The task is to find the biaxial strain in the (001) plane at which PbTiO3 (P4mm) has a strain normal to the plane of 4.89 %. A result within 0.50 % counts. We use r2SCAN in the unnamed plane-wave code. Runs are possible at -2, -1, +1 and +2 %, and at no other setting.

The first run is at +2 %. It gives −5.80 %. So far the value is too low. Since a crystal that is stretched in a plane usually gets thinner across it, the search moves to +1 %. That run gives −2.98 %. Draw a straight line through the last two runs. It reaches the target at about −1.8 %. The nearest available setting is −2 %. It gives 5.13 %. That is within the tolerance, so the search ends.